At what pressure is the mean nearest-neighbour distance of Sn3As4 (P-43m) equal to 2.622 Å, within 0.002 Å? PBEsol calculations in VASP give the answer. The search is limited to 0, 1, 2 and 3 GPa, as runs at other settings are not possible.

First run: 0 GPa, result 2.652 Å. The current value is too high. It is known that pressure usually brings the atoms closer together. This points to 1 GPa, and the run there gives 2.641 Å. A linear estimate from the last two runs puts the target near 2.7 GPa. The closest setting, 3 GPa, gives 2.622 Å. That result is close enough to 2.622 Å. The search stops after three runs.